We look for a crystal with a maximum zone-centre phonon frequency without LO shift of 732.4 cm⁻¹ within 20.0 cm⁻¹ among 11 crystals of space group P6_3/mmc. Each candidate gets its own HISS calculation in the unnamed code.

The candidates and their known mean atomic masses:

| candidate | mean atomic mass (u) |
|---|---|
| MoC | 53.98 |
| MoN | 54.98 |
| LaCuO2 | 58.61 |
| LiNbO2 | 32.96 |
| CaCuAs | 59.52 |
| CaCuSb | 75.13 |
| MoP | 63.46 |
| MoAs | 85.44 |
| BaO | 76.66 |
| CaCuP | 44.87 |
| Ti2In | 70.18 |

Earlier results for crystals of space group P6_3/mmc show that those with a higher mean atomic mass mostly have a lower maximum zone-centre phonon frequency without LO shift. We use this to guide the choice. MoN comes first. Its maximum zone-centre phonon frequency without LO shift is 658.0 cm⁻¹. We need a lower mean atomic mass and take MoC, with 53.98 u. It returns 747.8 cm⁻¹. That matches the target 732.4 cm⁻¹ within the tolerance, and the search stops at this crystal after two runs.